**Searching crystals of 5 elements for a chosen effective electron mass**

To find which of 11 crystals of 5 elements reached an effective electron mass of 0.18 mₑ, within 0.03 mₑ, candidates were calculated singly with PBE in GPAW 26.7.0. All crystal structures had been relaxed beforehand using PBEsol. For each candidate, the minimum direct gap was known from previous calculations. These values are collected in the following table.

```
candidate,structure,minimum direct gap (eV)
Y3CuTeSeS3,P-6,1.7
YMgGaSnN4,Pm,1.0
BaSrHfTiO6,F-43m,2.5
LuY3Si6N8O6,Cm,3.5
Cs2CdSnBr5Cl,Amm2,1.6
MgSc2Al2CdO8,Pm,3.1
CdHgSnSe2S2,C2,0.9
MgSc2In2CdO8,Pm,1.8
MgSc2Ga2CdO8,Pm,2.6
CsLiTaNbO6,R3m,2.8
MgScGaSnN4,Pm,1.3
```

Previous calculations on crystals of 5 elements had shown a tendency for the effective electron mass to be larger when the minimum direct gap was larger. That tendency guided which candidate came next.

1. The search began with MgScGaSnN4, which gave 0.23 mₑ.
2. With the result too high, the next pick was YMgGaSnN4, whose minimum direct gap was smaller at 1.0 eV. It gave 0.18 mₑ.

With that result, the search had found its crystal after two runs.